Target: an in-plane stress of -11.86 GPa for SiO2 (rutile), within 1.00 GPa. Variable: biaxial strain in the (001) plane. Method: r2SCAN in the unnamed code. The available settings are limited to -2, -1, +1 and +2 %.

First run, at +2 %: 9.49 GPa. The last result was too high. Given that more stretching needs more tensile stress, -1 % is chosen next. It yields -5.89 GPa.

From a straight line through the two latest results, the target is expected near -2.2 %. At -2 %, the nearest setting available, the result is -12.55 GPa. This is within tolerance. The search ends.